# Tuning the band gap of Si3N4 (P31c) by biaxial strain in the (0001) plane

To find the biaxial strain in the (0001) plane that brings the band gap of Si3N4 (P31c) to 4.448 eV (within 0.010 eV), a series of PBEsol calculations was run in VASP 6.6.1. Only the following settings can be checked: 0, +0.5, +1 and +1.5 %.

Run 1 was made at 0 % and gave 4.541 eV.

Too high at the extreme setting means every candidate left lies on one side of it. The next run uses +1 % and returns 4.350 eV.

On a linear estimate the target lies at about +0.49 %. Running at the nearest available setting, +0.5 %, yields 4.446 eV.

That is within tolerance of the target, so the search stops here.